### Screening crystals that contain sulfur by maximum zone-centre phonon frequency without LO shift

We look for a crystal among 8 crystals that contain sulfur whose maximum zone-centre phonon frequency without LO shift is 335 cm⁻¹, within 10 cm⁻¹. The maximum zone-centre phonon frequency without LO shift is calculated with PBEsol, using the unnamed plane-wave code, for one candidate after the other.

We start from the volume per atom of each candidate, which earlier calculations have already provided:

```
candidate,volume per atom (Å³)
Bi4TeSO4 (Cmmm),18.7
Bi2Sb2Te5S (Cm),31.4
ZnPbS2 (R-3m),20.3
MgAg2SnTe3S (Cc),29.9
InAg2BS4 (I-4),19.6
LiMg2GaS4 (I-42m),21.2
CeSO (half-Heusler),18.2
SrSO3 (P2_1/m),13.9
```

Earlier results for crystals that contain sulfur show that those with a larger volume per atom mostly have a lower maximum zone-centre phonon frequency without LO shift. We use this to guide the choice of the next candidate.

For InAg2BS4, the first candidate, the calculated maximum zone-centre phonon frequency without LO shift is 606 cm⁻¹. Too high. The next choice is MgAg2SnTe3S, with a larger volume per atom of 29.9 Å³, and it yields 329 cm⁻¹. This result meets the tolerance, so this crystal is the one we wanted.